Among 11 crystals that contain arsenic, one with a minimum direct gap of 2.42 eV within 0.08 eV is the goal. We compute the minimum direct gap candidate by candidate with GLLB-SC in GPAW. All calculations start from structures that r2SCAN had already relaxed.

We already know the mean atomic mass of every candidate and list it below.

```
candidate	structure	mean atomic mass (u)
AlGa2In2As5	Cm	77.1
AlAs	wurtzite	51.0
CaBe2As2	P-3m1	41.6
GaB2As3	Imm2	52.7
K3Cu3As2	R-3m	57.2
Li3As	Fm-3m	23.9
AlAs	zinc blende	51.0
BaAsH	R3m	71.1
SrAs2C	R-3m	62.4
Al3SbAs2	Cm	58.8
AlGa2As3	P3m1	65.2
```

For crystals that contain arsenic, earlier results link a higher mean atomic mass to a smaller minimum direct gap in most cases, and the search relies on this link.

First in line is Li3As, with a calculated minimum direct gap of 3.84 eV.

To bring the result down, the next candidate is CaBe2As2, whose mean atomic mass of 41.6 u is higher. It gives 2.38 eV.

With this result, the search has found the crystal it looks for.